Using LDA in Quantum ESPRESSO, we compute the mean nearest-neighbour distance of 10 crystals of space group I4/mmm that contain copper one by one until a candidate reaches 2.42 Å within 0.02 Å. The table below lists the mean atomic mass, which we know in advance for all candidates.

| candidate | mean atomic mass (u) |
|---|---|
| Sr2CuO4 | 43.25 |
| CuO | 39.77 |
| ScCu2Si2 | 45.64 |
| Hf2Cu | 140.18 |
| CaCu2Si2 | 44.67 |
| SrCu2Si2 | 54.18 |
| Ca2CuCl2O2 | 35.23 |
| ScCu2 | 57.35 |
| Cu | 63.55 |
| KCu2BN2 | 34.17 |

We select candidates using earlier results for crystals of space group I4/mmm that contain copper, in which a higher mean atomic mass mostly accompanies a larger mean nearest-neighbour distance.

Our first calculation, for CuO, gives 2.05 Å.

The result lies below the target, which points to Cu with its higher mean atomic mass of 63.55 u. It yields 2.42 Å.

This crystal is therefore the one we look for, and the search ends.